Which of 14 crystals of space group P4/mmm has an elastic constant C11 of 148.4 GPa, within 9.0 GPa? To find out, we calculate the elastic constant C11 with PET-OMat-S in UPET for one candidate after another. The volume per atom of each candidate is known from earlier calculations and is listed below.

| candidate | volume per atom (Å³) |
|---|---|
| LiBi | 24.229 |
| In2NiSn | 21.338 |
| Zn2AlPt3 | 14.646 |
| Fe2Co4GePb | 12.897 |
| Ge2SeS | 21.516 |
| LaGa5Pt | 20.296 |
| GaCuS2 | 15.988 |
| Ca4Mn2In2O11 | 12.854 |
| Na4Mg2CS2 | 20.748 |
| Mn6GaGe | 12.184 |
| Co6GeSnC2 | 10.896 |
| Cu4As2S | 17.109 |
| CuAg2Rh | 15.305 |
| TiNiSi2 | 12.819 |

Among crystals of space group P4/mmm, a larger volume per atom has mostly gone with a lower elastic constant C11 in earlier results. We use this to pick the next candidate.

The first candidate is TiNiSi2, whose elastic constant C11 comes out at 188.1 GPa. The result lies above the target, so the search moves to a larger volume per atom. Zn2AlPt3, at 14.646 Å³, gives 289.0 GPa. Zn2AlPt3 moves the result away from the target, against what its volume per atom would suggest. The search continues with this in mind. Since the result exceeds the target, the next choice is Ge2SeS, whose volume per atom of 21.516 Å³ is larger. It yields 111.2 GPa. Drawing a straight line through the last two results, we expect the target near a volume per atom of 20.079 Å³. LaGa5Pt, with 20.296 Å³, is the nearest remaining candidate and gives 146.8 GPa. This is the crystal we were looking for, and the search ends here.